# Finding the strain along [001] under uniaxial stress that gives Sb2AsPO10 (C2) a target density

We look for the strain along [001] under uniaxial stress at which Sb2AsPO10 (C2) has a density of 4.51 g/cm³, within 0.01 g/cm³, and run PBE calculations in VASP to find it. For this question, the data set offers runs at -1.5, -0.75, 0, +0.75 and +1.5 % and nowhere else.

Starting at 0 %, the calculation gives 4.48 g/cm³.

The value so far is too low. Since stretching a crystal usually lowers its density, the search moves to -1.5 %, which gives 4.54 g/cm³.

From a linear estimate through the last two points, the target lies near -0.75 %. We take -0.75 %, the nearest setting, and get 4.51 g/cm³.

At -0.75 %, with 4.51 g/cm³, the search reaches its target of 4.51 g/cm³. It takes three runs.